The goal was to identify which of 13 crystals that contain tellurium has a bulk modulus of 37.30 GPa to within 1.00 GPa. For this purpose, the bulk modulus was calculated with PET-OMat-S in UPET 0.3.1, one candidate after another.

For each candidate, the volume per atom obtained in earlier calculations is given in the table below.

```
candidate,structure,volume per atom (Å³)
Mg3Cd4Te6Se,Cm,34.50
VCrTe3,R-3,24.66
Cd4TeS3,Pm-3m,23.08
Ag2HgGeTe3Se,Aem2,31.80
Cd2Hg3Te4Se,Cm,35.37
Zn6Te2Se3S,P3m1,24.98
Cu6TeSCl2,C2,18.43
Hg4Te2SeS,P3m1,32.86
GeSnTeSe,P4/mmm,27.93
Mn2HgTe3,I-4m2,33.53
Mg2Hg6Te6SeS,R3m,33.97
Zr2TeSe,Amm2,22.12
AlIn3Cu2Au2Te8,C2,31.93
```

The choice of candidates was guided by earlier results for crystals that contain tellurium, in which a larger volume per atom mostly goes together with a lower bulk modulus. We began with Mn2HgTe3, for which the calculation yields 32.30 GPa. As the value lies below the target, the search continued with AlIn3Cu2Au2Te8, which has a smaller volume per atom of 31.93 Å³ and gives 43.59 GPa. Going by a linear estimate through the last two results, the target lies at a volume per atom near 32.82 Å³. Among the remaining crystals, Hg4Te2SeS is closest with 32.86 Å³, and it gives 37.60 GPa. This candidate is accordingly the crystal in question, which brought the search to an end.